# The maximum zone-centre phonon frequency without LO shift of crystals of space group P4/mmm: looking for a target value

Which of 11 crystals of space group P4/mmm has a maximum zone-centre phonon frequency without LO shift of 175 cm⁻¹, within 9 cm⁻¹? To find out, the maximum zone-centre phonon frequency without LO shift was calculated for one candidate after another with HISS in the unnamed plane-wave code. The volume per atom of each candidate is already known from earlier calculations and is listed in the table below.

```json
[
  {"candidate": "Y3Zn2Ag", "volume per atom (Å³)": 23.5},
  {"candidate": "TiAlCu2", "volume per atom (Å³)": 13.8},
  {"candidate": "TiAlPt2", "volume per atom (Å³)": 14.5},
  {"candidate": "Pt4SiGe", "volume per atom (Å³)": 15.7},
  {"candidate": "Pd4SiGe", "volume per atom (Å³)": 15.7},
  {"candidate": "Y3Zn2Au", "volume per atom (Å³)": 23.1},
  {"candidate": "NbAu3", "volume per atom (Å³)": 17.3},
  {"candidate": "Y3Zn2Pd", "volume per atom (Å³)": 22.6},
  {"candidate": "Y3Zn2Cu", "volume per atom (Å³)": 22.6},
  {"candidate": "SiGePb6O2", "volume per atom (Å³)": 24.1},
  {"candidate": "TiAlAg2", "volume per atom (Å³)": 16.9}
]
```

Among crystals of space group P4/mmm, previous results show that the maximum zone-centre phonon frequency without LO shift is mostly lower where the volume per atom is larger, so the choice was guided by the volume per atom.

For the first candidate, Y3Zn2Ag, the maximum zone-centre phonon frequency without LO shift is 154 cm⁻¹. Since the result is too low, I moved to Y3Zn2Pd, whose volume per atom is smaller at 22.6 Å³, and this gives 171 cm⁻¹. This is close enough to 175 cm⁻¹ to meet the tolerance, so this crystal is the one that was wanted.